The task is to find, among 8 crystals of space group P6_3/mmc, one with a formation energy of -0.8366 eV/atom within 0.0200 eV/atom. Candidates are calculated one by one with PBEsol+D3 in GPAW 26.7.0. Each candidate's volume per atom, as found in earlier calculations, appears in the table below.

```
candidate  volume per atom (Å³)
CaCuAs                   18.708
KCuP                     21.786
SrAl2Bi2                 30.942
KZnP                     23.313
SrAl2P2                  22.052
GaTe                     28.985
SrAl2As2                 24.017
CaCuP                    17.338
```

For crystals of space group P6_3/mmc, earlier results link a larger volume per atom to a higher formation energy in most cases. The choice of the next candidate follows this trend.

Starting with KZnP, the result is -0.4589 eV/atom. To lower the result, a crystal with a smaller volume per atom is taken: CaCuP (17.338 Å³). Its result is -0.9053 eV/atom. A linear estimate from the last two results points to a volume per atom of about 18.258 Å³. The closest remaining candidate is CaCuAs, at 18.708 Å³, which gives -0.8271 eV/atom. With -0.8271 eV/atom, CaCuAs meets the target of -0.8366 eV/atom after three runs.